The aim is to find, among 13 crystals of three elements, a crystal whose minimum direct gap is 1.29 eV to within 0.10 eV. Candidates are calculated one after another using r2SCANh in VASP 6.6.1. The geometries were not optimised in these runs but taken from relaxations performed with PBEsol.

The table below gives the known mean atomic mass for every candidate.

| candidate | structure | mean atomic mass (u) |
|---|---|---|
| BaTiO3 | Amm2 | 47 |
| PbTiO3 | P4mm | 61 |
| Ge2N2O | Cmc2_1 | 38 |
| CaCrO4 | I4_1/amd | 26 |
| YCuO2 | P6_3/mmc | 46 |
| TiSiO4 | F-43m | 23 |
| BaTeO3 | P2_1/m | 63 |
| AlBiO3 | R3c | 57 |
| ZnGeAs2 | I-42d | 72 |
| BeCd2Se3 | P3m1 | 78 |
| ZrTiO4 | Pc | 34 |
| BiFeO3 | R3c | 63 |
| MgGeSb2 | Pna2_1 | 85 |

For crystals of three elements, previous results indicate that the minimum direct gap is mostly smaller where the mean atomic mass is higher. The choice of candidates is guided accordingly. YCuO2 is calculated first. Its minimum direct gap is 4.01 eV. Being too high, the last result points to a higher mean atomic mass. BeCd2Se3, with 78 u, is calculated next and gives 2.09 eV. Since the value exceeds the target, the next candidate has a higher mean atomic mass. This is MgGeSb2 (85 u), which yields 1.25 eV. This candidate satisfies the target within the tolerance, which completes the search after three runs.